At which biaxial strain in the (100) plane does the strain normal to the plane of K2Zn6O7 (P4_2/mnm) come to 2.0 %, within 0.2 %? Calculations with r2SCAN in VASP answer this. Only the settings -1.5, -0.75, +0.75 and +1.5 % are available for this search.

A first run at +1.5 % returns -1.2 %. The current value is too low. It is known that a crystal that is stretched in a plane usually gets thinner across it. This points the search to -0.75 %, and the run there gives 1.2 %. By a linear estimate from the last two runs, the target lies at about -1.50 %. At the nearest setting, -1.5 %, the result is 1.9 %. With this result inside the tolerance, the search concludes after three runs.

All runs appear below in the sequence in which they were carried out.

| strain (%) | normal strain (%) |
|---|---|
| 1.5 | -1.2 |
| -0.75 | 1.2 |
| -1.5 | 1.9 |